**Picking one of the crystals that contain silicon by its shear modulus**

We want to find, among 11 crystals that contain silicon, one whose shear modulus is 33.8 GPa to within 2.0 GPa. Each candidate is calculated in turn with LDA in CP2K. Earlier calculations already give the volume per atom of each candidate, as listed in the table below.

```
candidate              volume per atom (Å³)
Si5Sn3 (P-4m2)                         24.2
Si3C (P3m1)                            14.1
Si3Sn (C2/m)                           22.4
Si5Ge3 (P-43m)                         20.3
CuAgHgSiTe4 (I-4)                      28.5
Si7Sn (Pm)                             21.0
Ti2SiGe (C2/m)                         14.5
CaMgSi (half-Heusler)                  24.5
Si7C (P-43m)                           16.7
SiSe2 (P3_221)                         24.0
Si5Sn3 (P-43m)                         24.1
```

To pick candidates, we rely on what earlier results for crystals that contain silicon show: those with a larger volume per atom mostly have a lower shear modulus. For Si3C, the first candidate, the calculation yields 63.1 GPa. Because the result is too high, we choose Si5Ge3 next, whose volume per atom of 20.3 Å³ is larger. Its value is 63.4 GPa. For Si5Ge3 the result went away from the target despite its volume per atom, a reminder that the rule of thumb is only rough. The search continues. Because the result is too high, we choose CuAgHgSiTe4 next, whose volume per atom of 28.5 Å³ is larger. Its value is 19.5 GPa. Drawing a straight line through the two latest results suggests a volume per atom of roughly 25.8 Å³. The closest remaining crystal is CaMgSi, at 24.5 Å³, which yields 32.9 GPa. This crystal meets the tolerance, and the search closes after four runs.